Search over biaxial strain in the (001) plane for a wanted in-plane stress of Al2GaInN4 (Cm)

The in-plane stress of Al2GaInN4 (Cm) is to reach 5.7 GPa within 0.6 GPa. The biaxial strain in the (001) plane needed is found by calculations with SevenNet-0 in SevenNet. Only the settings -2, -1, +1 and +2 % are available for runs.

At -2 % the value is -6.4 GPa.

Current value: too low. Because more stretching needs more tensile stress, the search moves to -1 % and obtains -3.1 GPa.

The last two runs, joined by a straight line, put the target near +1.7 %. At +2 %, the closest setting available: 5.7 GPa.

The search is complete after three runs, as this result lies within tolerance.

Below are all runs, in the order they were made.

```
strain (%)  in-plane stress (GPa)
-2                           -6.4
-1                           -3.1
2                             5.7
```